Calculations with r2SCAN in VASP are used to answer one question: at which biaxial strain in the (0001) plane does VN (NiAs type) reach a density of states near the Fermi level of 0.443 states/eV per atom, within 0.008 states/eV per atom? The choice is restricted. Runs are possible at -3, -2, -1 and 0 %, and not at values in between.

The first run, at 0 %, gives 0.506 states/eV per atom. The first setting tried was the outermost one available. The value it produced was too high. Only one direction is left open. The next run uses -1 % and returns 0.442 states/eV per atom. That is close enough to 0.443 states/eV per atom, and we can stop here.